Which of 11 crystals of space group Pm that contain sulfur has a formation energy of −0.457 eV/atom, within 0.060 eV/atom? The formation energy is calculated with SevenNet-l3i5 in SevenNet 0.13.0, one candidate at a time.

Before starting, look at the volume per atom of the candidates, which earlier calculations provide:

| candidate | volume per atom (Å³) |
|---|---|
| Zn2Hg2Se3S | 26.2 |
| In2Ag2S3O | 20.9 |
| Hf4TeS3O20 | 16.5 |
| MgZn7S8 | 20.6 |
| Hf4Te3SO20 | 17.9 |
| ZnHgS2O8 | 12.8 |
| Ge3SnTe2S2 | 27.1 |
| Zn6Be2TeSeS6 | 20.4 |
| TaNb5S4O4 | 17.6 |
| Zn2Pb2Se3S | 27.3 |
| Zn7HgS8 | 21.0 |

Among crystals of space group Pm that contain sulfur, earlier results show that a larger volume per atom mostly goes with a higher formation energy. We use this to choose the next candidate.

The search begins with Zn7HgS8, whose formation energy is −0.711 eV/atom.

The result is too low, so the search moves to a larger volume per atom. For Ge3SnTe2S2, with 27.1 Å³, the value is −0.192 eV/atom.

That is too high, so the next candidate should have a smaller volume per atom: Zn2Hg2Se3S, with 26.2 Å³. It gives −0.428 eV/atom.

Since the result lies within the tolerance, the search is over and this crystal is the one sought.